# Searching among crystals with the half-Heusler structure for a target density

The aim here is to identify, among 10 crystals with the half-Heusler structure, a crystal whose density equals 3.7 g/cm³ within 0.3 g/cm³. Candidates are calculated one after another with PBEsol in VASP 6.6.1.

For each candidate, the mean atomic mass is already available and is listed below.

```
candidate  mean atomic mass (u)
HfRhBi                   163.46
YPtP                     104.99
TmNiBi                   145.53
MgInGe                    70.58
MnPtP                     93.66
AlInPt                   112.29
LiZnP                     34.43
CoWSi                     90.29
TaIrGe                   148.60
CeSO                      62.73
```

In earlier results for crystals with the half-Heusler structure, the mean atomic mass and the density mostly rise together, those with a higher mean atomic mass having a higher density. This serves as a guide to the choice.

CoWSi is calculated first and gives 10.8 g/cm³. Since the value exceeds the target, the next candidate should have a lower mean atomic mass. The choice falls on LiZnP (34.43 u), which gives 3.8 g/cm³. This crystal is therefore the one sought, and the search ends.